Finding the biaxial strain in the (001) plane at which Si5Ge2Sn3 (Cm) reaches a wanted mean nearest-neighbour distance

We look for the biaxial strain in the (001) plane at which Si5Ge2Sn3 (Cm) has a mean nearest-neighbour distance of 2.4793 Å (to within 0.0020 Å), using PET-OMat-S in UPET 0.3.1. Runs can be performed at 0, +1, +2 and +3 %, but not at any intermediate setting.

Our first run is at 0 % and gives 2.4752 Å. The value we have is too low, and stretching a crystal usually moves its atoms apart. This places the next run at +2 %, which returns 2.4952 Å. With the target between the values at 0 % and +2 %, we run at +1 % and get 2.4852 Å. We close the search with 0 % as the best setting, at 2.4752 Å, though it is outside the tolerance. The target of 2.4793 Å lies between the results for the neighbours 0 % and +1 %, and a straight line between them meets it at about +0.4 %.